**Identification of a crystal with a prescribed maximum zone-centre phonon frequency without LO shift among crystals of space group C222_1**

Among 9 crystals of space group C222_1, the one with a maximum zone-centre phonon frequency without LO shift of 322.2 cm⁻¹, within 30.0 cm⁻¹, is sought. The maximum zone-centre phonon frequency without LO shift is calculated for one candidate at a time with PET-OMat-S in UPET. The table below summarizes the mean atomic mass of each candidate, which does not need to be calculated.

```
candidate   mean atomic mass (u)
NaLiGa2Se4                  60.7
SiO2                        20.0
NaLiIn2Se4                  71.9
GeO2                        34.9
SnO2                        50.2
Si3GeC2                     30.2
ScGaSb2                     89.5
K4ZnSb2                     66.5
YGaSb2                     100.5
```

Among crystals of space group C222_1, earlier results indicate that the maximum zone-centre phonon frequency without LO shift is mostly lower where the mean atomic mass is higher. This trend was used in selecting candidates. The calculation for K4ZnSb2, chosen as the first candidate, gives 281.5 cm⁻¹. This result is too low, so a crystal with a lower mean atomic mass is taken next: NaLiGa2Se4, with a mean atomic mass of 60.7 u. It gives 305.4 cm⁻¹. This is within the tolerance of the target, 322.2 cm⁻¹, and this crystal is therefore identified as the one sought. The search ended after two runs.